For Mg2SiGeO6 (R3), which biaxial strain in the (0001) plane gives a strain normal to the plane of -0.9 %? A result within 0.1 % counts. We find out with PBEsol in Quantum ESPRESSO. Keep the available settings in mind. They are -2, -1, +1 and +2 %, and nothing in between.

First run: at -1 %, we get 0.5 %. With the value too high, we look to what we know: a crystal that is stretched in a plane usually gets thinner across it. This points to +2 %, which gives -1.0 %. This is close enough to the target of -0.9 %, and we stop after two runs.